Among 12 crystals that contain oxygen, a crystal with a maximum zone-centre phonon frequency without LO shift of 656.4 cm⁻¹ (tolerance 20.0 cm⁻¹) is sought. Each candidate is calculated separately with PBE+D3 in CP2K 2026.2.

Each candidate is listed with its mean atomic mass, which does not need to be calculated.

| candidate | structure | mean atomic mass (u) |
|---|---|---|
| Ge2CO2 | I-4m2 | 37.85 |
| CuBiO2 | P3m1 | 76.13 |
| SnO2 | R32 | 50.24 |
| SnSiO4 | Cmmm | 35.13 |
| SnPbO2 | P4mm | 89.48 |
| Cu2O | Pn-3m | 47.70 |
| BaCa3O | Pm-3m | 54.71 |
| Bi4PIO4 | C2/m | 105.78 |
| AlGaIn2O6 | R3 | 42.23 |
| Ca3PbO | Pm-3m | 68.69 |
| Li3ClO | Pm-3m | 14.45 |
| Ba2SbPO6 | Fm-3m | 52.34 |

Among crystals that contain oxygen, a higher mean atomic mass has mostly gone with a lower maximum zone-centre phonon frequency without LO shift in earlier results. The next candidate is chosen on this basis.

The first candidate is Cu2O. Its maximum zone-centre phonon frequency without LO shift is 628.0 cm⁻¹.

The value is too low. Ge2CO2, with its lower mean atomic mass of 37.85 u, is calculated next and yields 764.7 cm⁻¹.

Assuming a linear relation between the last two points gives 45.65 u. The remaining candidate closest to this in mean atomic mass is AlGaIn2O6 (42.23 u). Its value is 641.3 cm⁻¹.

The result agrees with the target of 656.4 cm⁻¹ within the tolerance. This crystal is therefore the one sought, found after three runs.